Which of 9 crystals that contain magnesium has a band gap of 1.2 eV, within 0.1 eV, is settled here by calculating the candidates one after another with revPBE in GPAW 26.7.0. Relaxed structures were taken from a prior step with r2SCAN. Each candidate's mean atomic mass is known in advance, as the following table shows.

| candidate | mean atomic mass (u) |
|---|---|
| MgZn2CdS4 (Amm2) | 49.46 |
| Mg2ZnCd3Te6 (C222) | 101.40 |
| MgHg5Se3S3 (P3m1) | 113.36 |
| MgCdS2 (R-3m) | 50.21 |
| MgHfCdGeO6 (R3) | 48.38 |
| MgCdGePbO6 (R3) | 51.25 |
| MgCdSeS (Pmm2) | 61.94 |
| MgZnCd2Se4 (Imm2) | 78.80 |
| MgSnSeS (Pmm2) | 63.51 |

As earlier results for crystals that contain magnesium show, those with a higher mean atomic mass tend to have a smaller band gap, which serves as a guide in choosing candidates.

A first calculation for MgCdS2 yields 1.5 eV. With the value too high, MgCdSeS follows, having a higher mean atomic mass of 61.94 u. It gives 1.7 eV. Against the rule of thumb, MgCdSeS lands further from the target, which shows that mean atomic mass alone does not decide the outcome. The search goes on. To bring the value down, the next candidate is MgZnCd2Se4, whose mean atomic mass is higher at 78.80 u. The result is 1.2 eV. This crystal is therefore the one that was sought.